Finding a wanted electron affinity among films with (001) faces

I used LDA in SIESTA to find which of 9 films with (001) faces reaches an electron affinity of 4.7 eV. The tolerance was 0.1 eV, and each run covered one candidate.

The mean nearest-neighbour distance of every candidate is already known from earlier calculations. I have listed them below.

```
candidate,crystal structure,film,mean nearest-neighbour distance (Å)
ZnF2(001),rutile,6.3 Å,1.9052
Na2AgCl3(001),–,"8 Å, Na at the surface",2.6775
Ca3Mg2Cl10(001),–,"10 Å, Mg at the surface",2.4910
NbInO4(001),P2/c,10.3 Å,1.9291
SiO2(001),rutile,6.7 Å,1.6969
Ba2Ca3Cl10(001),–,"10 Å, Ba at the surface",2.7088
Hf3Si2O10(001),–,"8 Å, Si at the surface",1.8194
MgGeO3(001),Pnma,7.4 Å,1.8994
ZrTiO4(001),I4_1/a,10.4 Å,1.8749
```

I went by a trend seen in earlier results for films with (001) faces. Those with a larger mean nearest-neighbour distance mostly have a smaller electron affinity.

Na2AgCl3(001) came first. Its electron affinity is 2.3 eV. This falls short. NbInO4(001) has a smaller mean nearest-neighbour distance, 1.9291 Å, so I tried it next. It gives 4.4 eV. A straight line through the last two points suggests a mean nearest-neighbour distance of about 1.8222 Å. So I took Hf3Si2O10(001), at 1.8194 Å, the closest remaining match. That gives 4.2 eV. The rule of thumb doesn't hold for Hf3Si2O10(001). Its result moved away from the target, so mean nearest-neighbour distance is not the whole story. As the result is too low, SiO2(001) is chosen next, its mean nearest-neighbour distance of 1.6969 Å being smaller. It produces 4.7 eV. That settles it, after four runs in total.